Using the unnamed code with PBEsol, we go through 11 crystals that contain phosphorus, one at a time, to find a shear modulus of 126 GPa within 4 GPa. For each candidate, the formation energy is known from earlier calculations and appears below.

| candidate | formation energy (eV/atom) |
|---|---|
| AlIn3P3N (P3m1) | −0.1337 |
| ZnGeP2 (I-42d) | −0.2136 |
| CuSi2P3 (Imm2) | −0.2343 |
| AlGaInP3 (P6_3mc) | −0.3620 |
| Al2Ga4As3P3 (C2) | −0.4052 |
| Al4Ga2Sb3P3 (Pm) | −0.2384 |
| Ga2SbP (I-42d) | −0.2367 |
| Na3P (ReO3 type) | −0.1955 |
| Al4GaAsP4 (R3m) | −0.5100 |
| OsP2 (Pnnm) | −0.6027 |
| GaIn5SbP5 (P3m1) | −0.1553 |

Earlier results for crystals that contain phosphorus show that those with a higher formation energy mostly have a lower shear modulus. We use this to guide the choice.

1. Our first calculation is for AlIn3P3N, and it gives a shear modulus of 34 GPa.
2. With the result below the target, the next choice is OsP2, which has a lower formation energy of −0.6027 eV/atom. Its result is 164 GPa.
3. A linear estimate from the last two results points to a formation energy near −0.4656 eV/atom. Among those left, Al4GaAsP4 is closest with −0.5100 eV/atom, and its result is 46 GPa.

After three runs, the search ends without a match. Judging by the results so far and the rule that guided the search, the crystal we want should have a formation energy between −0.6027 eV/atom and −0.5100 eV/atom, but none of the untried candidates falls in that range. The closest result came from OsP2, at 164 GPa.